Question: at which pressure does the volume per atom of Y3Sc4InN8 (Pm) reach 12.794 Å³, within 0.020 Å³? I answer it with MACE-MPA-0 calculations in MACE. I can only run the calculations at 0, 1.5, 3 and 6 GPa.

Starting point: 0 GPa, giving 12.941 Å³. The value so far is too high. Since pressure lowers the volume per atom, I moved to 1.5 GPa, which gives 12.834 Å³.

Still short of the target in the same direction, so next is 6 GPa. Result: 12.537 Å³. Since the target falls between 1.5 GPa and 6 GPa, the next run is at 3 GPa, which gives 12.732 Å³. Search finished with no setting inside the tolerance. 1.5 GPa and 3 GPa sit next to each other and their results enclose 12.794 Å³. The better of the two is 1.5 GPa, giving 12.834 Å³. A straight line through both results crosses 12.794 Å³ at about 2.1 GPa.